Finding the biaxial strain in the (0001) plane at which AlGa3O6 (R3) reaches the wanted band gap

Goal: the biaxial strain in the (0001) plane at which the band gap of AlGa3O6 (R3) reaches 4.876 eV, within 0.040 eV. Calculations with HSE06@PBE in GPAW 26.7.0 answer this. All calculations use structures relaxed with PBE. Runs are possible only at -2, -1, 0, +1 and +2 %.

Starting at 0 % gives 4.706 eV. The value is too low. With one run the direction is unknown, so we try -2 %, which gives 5.034 eV. A linear estimate from the last two runs puts the target near -1.0 %. We run at -1 %, the closest available setting, and get 4.879 eV. This is close enough to the target, and the search ends after three runs.